The search determines the biaxial strain in the (0001) plane at which the strain normal to the plane of ZnGeN2 (R-3m) reaches −0.714 % to within 0.090 %, using PBE calculations in CP2K 2026.2. Results are available solely for -2.4, -1.2, +1.2 and +2.4 %.

A first calculation at +1.2 % yields −0.457 %. The value so far is too high. Since a crystal that is stretched in a plane usually gets thinner across it, the next run uses +2.4 %, which gives −0.913 %. Neither +1.2 % nor +2.4 %, adjacent among the available settings, gives a result within the tolerance of the target value, although the target of −0.714 % lies between them. The best available is +2.4 %, at −0.913 %. The straight line joining the two results meets the target at about +1.9 %.